Search among 11 crystals that contain platinum for a maximum atomic orbital moment of 0.046 μB, within 0.003 μB. Method: PBEsol+SOC in VASP, one candidate per run. Before these calculations, all structures had been relaxed with r2SCAN. Earlier calculations give the following values of maximum atomic spin moment for the candidates.

| candidate | max. spin moment of an atom (μB) |
|---|---|
| CoPtF6 (R-3) | 2.64 |
| CoPtH6 (R-3) | 0.84 |
| Al6Co3PtRu2 (P4/mmm) | 0.25 |
| MnCo5Pt2 (I4/mmm) | 3.09 |
| CoPt (P4/mmm) | 1.83 |
| Fe2NiPt5 (I4/mmm) | 3.14 |
| VPtSi (Pnma) | 0.82 |
| CoPt3 (Cu3Au type) | 1.90 |
| FeNi2Pt (P4/mmm) | 3.00 |
| CoPtCl6 (R-3) | 2.37 |
| Fe2PtSn (F-43m) | 2.88 |

Guide for the choice: in earlier results on crystals that contain platinum, those with a larger maximum atomic spin moment mostly had a larger maximum atomic orbital moment.

Candidate 1, CoPtCl6: maximum atomic orbital moment 0.110 μB. Too high. Next is Al6Co3PtRu2, with the smaller maximum atomic spin moment of 0.25 μB, giving 0.011 μB. By a linear estimate from the last two results, the target lies at about 1.00 μB in maximum atomic spin moment. Next is CoPtH6 (0.84 μB): 0.025 μB. A straight line through the last two results puts the target at a maximum atomic spin moment of about 1.72 μB. Nearest among those left: CoPt (1.83 μB), giving 0.098 μB. Outcome: no match. Expected maximum atomic spin moment: 0.84 μB to 1.83 μB, based on results to date and the rule guiding the search. Untried candidates in this interval: none. Closest: CoPtH6, at 0.025 μB. Total: four runs.